At which share of Sn replaced by Pb does the lattice parameter a of Si4Ge3Sn3 (Cm) come to 7.3535 Å, within 0.0070 Å? PBE calculations in VASP were used to find out. The calculations could be set up at 0, 33.3, 50, 83.3 and 100 % and at no other settings.

A first calculation at 0 % returned 7.2377 Å. The search started from an end setting, where the value was found to be too low. This left settings on one side only. 50 % followed and yielded 7.3032 Å. A linear estimate from the last two results put the target at about 88 %. The run was made at 83.3 %, the closest setting, and gave 7.3555 Å. This satisfied the target value, 7.3535 Å, within the tolerance. The search was stopped after three runs.